We searched 11 crystals of space group I4/mmm for one with a volume per atom of 17.609 Å³, within 0.400 Å³. Each candidate was calculated in turn with PBEsol in VASP. The table gives the mean atomic mass, known beforehand for all candidates.

<table>
<tr><th>candidate</th><th>mean atomic mass (u)</th></tr>
<tr><td>Hf2TaC3</td><td>95.66</td></tr>
<tr><td>LuFe2B2C</td><td>53.38</td></tr>
<tr><td>K2CuF4</td><td>31.10</td></tr>
<tr><td>HfSi2N3</td><td>46.11</td></tr>
<tr><td>MgHg2</td><td>141.83</td></tr>
<tr><td>Nd2CuO4</td><td>59.43</td></tr>
<tr><td>SrFe2As2</td><td>69.83</td></tr>
<tr><td>BaMn2Bi2</td><td>133.03</td></tr>
<tr><td>BaFe2As2</td><td>79.77</td></tr>
<tr><td>Cd3SeS2</td><td>80.05</td></tr>
<tr><td>Cd4AgRh</td><td>110.07</td></tr>
</table>

Earlier results for crystals of space group I4/mmm show that those with a higher mean atomic mass mostly have a larger volume per atom. We used this to guide the choice.

For MgHg2, the first candidate, the volume per atom is 21.160 Å³.

To lower the result, we chose Cd4AgRh, whose mean atomic mass is lower (110.07 u). This gives 21.459 Å³.

The result for Cd4AgRh runs against the expected trend. So the mean atomic mass does not fully determine the outcome. To lower the result, we chose BaFe2As2, whose mean atomic mass is lower (79.77 u). This gives 19.004 Å³.

A straight line through the last two results puts the target at a mean atomic mass of about 62.55 u. Of the remaining candidates, Nd2CuO4 comes nearest (59.43 u). It gives 12.741 Å³.

To raise the result, we chose SrFe2As2, whose mean atomic mass is higher (69.83 u). This gives 17.394 Å³.

The result is within the tolerance, so the search ends with this crystal after five runs.